## The volume per atom of crystals that contain hafnium: finding a suitable crystal

Our task is to find, among 14 crystals that contain hafnium, a crystal whose volume per atom equals 16.75 Å³ within 0.80 Å³. Calculations with PBE in the unnamed plane-wave code are carried out for one candidate at a time.

Each candidate's mean atomic mass is known already, and the table below lists it.

| candidate | structure | mean atomic mass (u) |
|---|---|---|
| HfC | P3m1 | 95.25 |
| Hf2TaN4 | I4/mmm | 84.85 |
| HfPb2Sb3 | C2/m | 159.70 |
| HfBO | P6_3/mmc | 68.43 |
| Hf3H | Pnma | 134.12 |
| Hf4Ta | Pmmm | 178.98 |
| Hf5S3 | P4/mmm | 123.58 |
| Hf3Br2 | Cmmm | 139.06 |
| Hf4O3 | P2/m | 108.85 |
| HfAl3N4 | I4/mmm | 39.43 |
| HfO2 | Pnma | 70.16 |
| HfBr | Cmmm | 129.20 |
| Hf2B | P-3m1 | 122.60 |
| MgHfMo4B12 | P-3m1 | 39.80 |

Since earlier results for crystals that contain hafnium show that a higher mean atomic mass mostly accompanies a larger volume per atom, we let the mean atomic mass guide the choice.

The first candidate is HfPb2Sb3. Its volume per atom comes out as 30.70 Å³. This is too high, so a crystal with a lower mean atomic mass is taken next: Hf2TaN4, with a mean atomic mass of 84.85 u. It gives 12.59 Å³. From a linear estimate based on the last two results, the target should lie at a mean atomic mass of about 102.04 u. The nearest candidate left is HfC (95.25 u), which gives 13.31 Å³. Joining the last two results by a straight line, we expect the target at a mean atomic mass of roughly 144.94 u. Among the candidates left, Hf3Br2 (139.06 u) is nearest, and its result is 30.05 Å³. A linear estimate from the last two results places the target near a mean atomic mass of 104.25 u. The closest remaining candidate is Hf4O3, with 108.85 u. It yields 13.68 Å³. A straight line through the last two results puts the target at a mean atomic mass of about 114.52 u. Of the remaining candidates, Hf2B comes nearest (122.60 u), and it gives 16.44 Å³. The value is within the tolerance of the target, and this crystal is the one sought.